Using PBEsol in Quantum ESPRESSO, we determine the biaxial strain in the (0001) plane at which Sc4InN5 (R-3m) attains a mean nearest-neighbour distance of 2.28 Å, to within 0.01 Å. We compute this quantity only at -3, -1.5, 0, +1.5 and +3 %.

At -3 %, the calculation yields 2.21 Å. With the current value too low, we turn to 0 %, because stretching a crystal usually moves its atoms apart. This run yields 2.24 Å. A linear estimate from the last two runs puts the target near +4.0 %, so we run at +3 %, the closest available setting, and obtain 2.28 Å. With this value inside the tolerance around the target of 2.28 Å, the search concludes.

The complete set of runs, in the order we ran them, is as follows.

| strain (%) | mean nearest-neighbour distance (Å) |
|---|---|
| -3 | 2.21 |
| 0 | 2.24 |
| 3 | 2.28 |